The question is which of 13 films with (11-20) faces has an ionisation energy of 5.080 eV, within 0.060 eV. The ionisation energy is calculated with AM05 in SIESTA, one candidate at a time. The crystal structures used in these calculations had previously been relaxed with PBE. The band gap of each candidate is known from earlier calculations and is listed in the following table.

```
candidate        crystal structure             film  band gap (eV)
Al5As3P2(11-20)                R3m            4.0 Å           2.10
Si(11-20)                      R-3  7.1 Å, H-capped           1.36
AlAuO2(11-20)             P6_3/mmc            4.4 Å           0.95
MgCdSe2(11-20)                P3m1            6.5 Å           2.37
GaInP2(11-20)                 P3m1            6.1 Å           1.13
Cd4SeS3(11-20)                P3m1           10.6 Å           1.73
AlH3(11-20)                   R-3c            6.7 Å           2.02
Al2InSb3(11-20)               P3m1            9.0 Å           0.89
CsMgCl3(11-20)            P6_3/mmc           14.9 Å           5.04
Ga5SbAs4(11-20)                R3m            6.2 Å           0.34
Ga3SbAs2(11-20)               P3m1            6.3 Å           0.34
Al2GaP3(11-20)                P3m1            7.8 Å           1.31
ZnCd2Te3(11-20)               P3m1            6.8 Å           1.71
```

In earlier results for films with (11-20) faces, the band gap and the ionisation energy mostly rise together, and this relation guided which candidate came next.

The first candidate is GaInP2(11-20), whose ionisation energy comes out as 5.354 eV.

As the value is above the target, Ga5SbAs4(11-20) is chosen next for its smaller band gap of 0.34 eV, and it gives 4.826 eV.

A straight line through the last two results puts the target at a band gap of about 0.72 eV. Of the remaining candidates, Al2InSb3(11-20) comes closest with 0.89 eV, and it gives 4.620 eV.

The outcome for Al2InSb3(11-20) runs counter to the expected trend, so the band gap cannot be the sole guide. As the value is below the target, AlAuO2(11-20) is chosen next for its larger band gap of 0.95 eV, and it gives 5.103 eV.

This crystal is therefore the one that was sought, and the search ended there.